To find the pressure at which LaLuMgO4 (I4mm) has a minimum direct gap of 3.027 eV (within 0.005 eV), I ran a series of PBE calculations in SIESTA 5.4.2. The crystal structures had been relaxed with r2SCAN before these calculations. Please keep in mind that only 0, 3, 6, 9 and 12 GPa can be computed. Intermediate settings are not accessible.

At 0 GPa, the calculation gives 3.050 eV. Since the starting point was an extreme setting and the result was too high, the search can only move in one direction. The next candidate is 6 GPa, and it yields 3.003 eV. A straight line through the last two runs reaches the target at about 2.9 GPa. The nearest available setting is 3 GPa, which gave 3.028 eV. This meets the target within the tolerance. The search is complete after three runs.